**Screening crystals of two elements for a target elastic constant C11**

There are 10 crystals of two elements. We need one with an elastic constant C11 of 185 GPa within 10 GPa. Each candidate is run separately with PET-OMat-S in UPET 0.3.1.

Mean nearest-neighbour distance for each candidate, known from earlier calculations:

| candidate | structure | mean nearest-neighbour distance (Å) |
|---|---|---|
| RuTe2 | Pa-3 | 2.67 |
| PtSi | CsCl type | 2.66 |
| NiPd | WC type | 2.63 |
| HfAl | P4/mmm | 2.98 |
| MgSe | zinc blende | 2.60 |
| InTe | rock salt | 3.15 |
| HfO2 | fluorite | 2.20 |
| PbSb | rock salt | 3.18 |
| IrSb3 | Im-3 | 2.65 |
| Fe11Ni | P-6m2 | 2.41 |

Earlier results for crystals of two elements show that a larger mean nearest-neighbour distance mostly goes with a lower elastic constant C11. This guides the choice.

The first run is on PtSi. It gives 170 GPa. Too low. Next is a crystal with a smaller mean nearest-neighbour distance: NiPd, at 2.63 Å. It gives 259 GPa. Too high. We choose IrSb3, with a larger mean nearest-neighbour distance of 2.65 Å. It gives 190 GPa. This is the crystal in question, and the search is done.